Searching crystals of space group C2 for a given formation energy

Task: among 9 crystals of space group C2, identify one whose formation energy is −2.305 eV/atom to within 0.100 eV/atom. The formation energy is obtained with MACE-MPA-0+D3(BJ) calculations in MACE 0.3.16, one crystal at a time.

Earlier calculations give the mean nearest-neighbour distance of each candidate, listed below.

```json
[
  {"candidate": "Na2BiSbO4", "mean nearest-neighbour distance (Å)": 2.151},
  {"candidate": "TiNbI8", "mean nearest-neighbour distance (Å)": 2.686},
  {"candidate": "Zn2Sn2AsP3", "mean nearest-neighbour distance (Å)": 2.420},
  {"candidate": "TiGe2O6", "mean nearest-neighbour distance (Å)": 1.763},
  {"candidate": "CuSbP2Se6", "mean nearest-neighbour distance (Å)": 2.310},
  {"candidate": "Si3GeO8", "mean nearest-neighbour distance (Å)": 1.639},
  {"candidate": "Bi4S3O3", "mean nearest-neighbour distance (Å)": 2.392},
  {"candidate": "Zr3Hf3Ti2O16", "mean nearest-neighbour distance (Å)": 1.984},
  {"candidate": "ZnGe3O7", "mean nearest-neighbour distance (Å)": 1.789}
]
```

For crystals of space group C2, earlier results show the formation energy is mostly higher where the mean nearest-neighbour distance is larger. That points the way.

Starting with TiNbI8, the calculated formation energy is −0.968 eV/atom.

Above target, so the next candidate has a smaller mean nearest-neighbour distance. This is CuSbP2Se6, at 2.310 Å, giving −0.125 eV/atom.

For CuSbP2Se6 the value moved the wrong way, so the mean nearest-neighbour distance is clearly not the only factor. The search carries on. Since the value exceeds the target, we choose a smaller mean nearest-neighbour distance: Si3GeO8 (1.639 Å), which gives −2.693 eV/atom.

From the last two results, a straight line places the target at about 1.740 Å in mean nearest-neighbour distance. We take TiGe2O6 (1.763 Å) and obtain −2.256 eV/atom.

That matches the target within the tolerance, and the search is complete after four runs.